## Screening films with (010) faces that contain antimony for a target surface energy

The search covers 15 films with (010) faces that contain antimony, and ends when a candidate with a surface energy of 0.28 J/m², within 0.03 J/m², is found. Each MACE-MPA-0 calculation is done in MACE.

Each candidate's mean nearest-neighbour distance is already known from earlier work and is given in the table below.

```
candidate	crystal structure	film	mean nearest-neighbour distance (Å)
LaSbO4(010)	Pbcn	12.9 Å	2.045
Y2Mn2AlSb(010)	Amm2	5.9 Å	2.730
Al2GaInSb4(010)	Cm	4.4 Å	2.673
Ga3InSb2AsP(010)	Cm	6.3 Å	2.478
Al3SbAsP(010)	Imm2	8.2 Å	2.436
GaIn2Sb2As(010)	Cm	9.0 Å	2.612
IrSbTe(010)	Pca2_1	12.8 Å	2.632
Fe2SbAsS2(010)	P-1	5.4 Å	2.264
Sn5Sb(010)	Cm	6.0 Å	3.078
AlIn4SbP4(010)	Cm	4.2 Å	2.473
NaCdSb(010)	Pnma	9.4 Å	2.963
Al6Sb3As2P(010)	Cm	12.5 Å	2.474
AlGa4SbAs4(010)	Cm	6.1 Å	2.472
AlIn2Sb2As(010)	Imm2	19.9 Å	2.645
AlGa3Sb4(010)	Cm	4.3 Å	2.643
```

Earlier results for films with (010) faces that contain antimony show that those with a larger mean nearest-neighbour distance mostly have a lower surface energy, which guides the choice of candidate.

First, Al2GaInSb4(010) is calculated: 0.40 J/m².

This is too high, so a crystal with a larger mean nearest-neighbour distance is tried next: Y2Mn2AlSb(010), whose mean nearest-neighbour distance is 2.730 Å. It gives 1.10 J/m².

For Y2Mn2AlSb(010) the result moves away from the target, which shows that the mean nearest-neighbour distance does not decide everything. As the result is too high, the search moves to a larger mean nearest-neighbour distance, choosing Sn5Sb(010) (3.078 Å). This gives 0.26 J/m².

The search is complete after three runs, as this is the crystal sought.